## The biaxial strain in the (0001) plane at which Al2AsP (R3m) reaches a target density

The aim here is to find the biaxial strain in the (0001) plane that gives Al2AsP (R3m) a density of 2.93 g/cm³ within 0.01 g/cm³. All calculations were done with PBE in CP2K. Only -2.4, -1.2, 0, +1.2 and +2.4 % can be used as settings.

A first run at +2.4 % results in 2.88 g/cm³.
The value so far is too low. Since stretching a crystal usually lowers its density, I moved to +1.2 %, which gave 2.93 g/cm³.
This is within the tolerance of the target, so I stopped the search here.